This section describes a search for the biaxial strain in the (0001) plane that brings the volume per atom of K4ZnAs2 (R-3m) to 35.621 Å³, with a tolerance of 0.090 Å³. All runs use PET-MAD-S 1.6 in UPET 0.3.1. Runs are restricted to the settings -1, 0, +1 and +2 %.

The search is started at 0 %, where 36.222 Å³ is found. So far the result is too high. It is known that stretching a crystal usually gives it more volume. The search is therefore moved to −1 %, and 35.637 Å³ is obtained. This is within the tolerance around the target of 35.621 Å³, and the search is ended after two runs.